**Locating a wanted Fermi velocity among crystals with the Heusler structure**

The aim is to identify, among 9 crystals with the Heusler structure, one with a Fermi velocity of 8.8 ×10⁵ m/s within 0.2 ×10⁵ m/s, and to this end the candidates are calculated one at a time with MS2 in GPAW. The crystal structures used in these calculations had previously been relaxed with PBE. Already known for each candidate is the mean atomic mass, which the following table lists.

<table>
<tr><th>candidate</th><th>mean atomic mass (u)</th></tr>
<tr><td>LiIn2Rh</td><td>84.9</td></tr>
<tr><td>LiIn2Pd</td><td>85.8</td></tr>
<tr><td>MnNi2Ge</td><td>61.2</td></tr>
<tr><td>LiGa2Au</td><td>85.8</td></tr>
<tr><td>LiIn2Ir</td><td>107.2</td></tr>
<tr><td>Ni2RuGe</td><td>72.8</td></tr>
<tr><td>Ga2AgAu</td><td>111.1</td></tr>
<tr><td>Ga2AuPd</td><td>110.7</td></tr>
<tr><td>AlNi2Ge</td><td>54.2</td></tr>
</table>

Among crystals with the Heusler structure, a higher mean atomic mass has mostly gone together with a higher Fermi velocity in earlier results, which provides a guide for the search.

The first crystal calculated is Ni2RuGe, which gives 2.3 ×10⁵ m/s.

Since this is too low, a crystal with a higher mean atomic mass is taken next: Ga2AgAu, with a mean atomic mass of 111.1 u, which gives 11.6 ×10⁵ m/s.

With the value too high, the next choice is LiIn2Pd, which has a lower mean atomic mass of 85.8 u and gives 10.3 ×10⁵ m/s.

Since this is too high, a crystal with a lower mean atomic mass is taken next: LiIn2Rh, with a mean atomic mass of 84.9 u, which gives 8.9 ×10⁵ m/s.

The search therefore ends with this crystal, which matches the target of 8.8 ×10⁵ m/s after four runs.